For Ta3Nb3AsP5 (Cm), the aim is a formation energy of -0.997 eV/atom, within 0.006 eV/atom. The question is what share of Nb replaced by V gets there, and PBEsol calculations in VASP answer it. Here the choice is restricted: a run can be set up at 0, 33.3, 66.7 and 100 %, but nowhere else.

The search opens at 66.7 %, with a result of -0.906 eV/atom. This lies above the target. A second run at 33.3 % is needed to find the direction, and it gives -0.954 eV/atom.

A straight line through the last two runs reaches the target at about 3 %. The nearest available setting is 0 %, which gives -0.994 eV/atom. Close enough: the search is complete.